The task was to find the share of As replaced by Sb at which the mean nearest-neighbour distance of ZnSiAs2 (I-42d) reached 2.464 Å, within 0.008 Å. This was determined with LDA calculations in VASP. The available runs covered 0, 25, 50, 75 and 100 %, and nothing in between or beyond.

The starting point was 25 %. The result was 2.399 Å. Too low. A further run at 0 % was made to establish the direction and returned 2.372 Å. A straight-line estimate through the last two results gave roughly 85 %. Rounded to the nearest available setting, 75 %, this yielded 2.467 Å. That value lay within the tolerance, and the search was closed.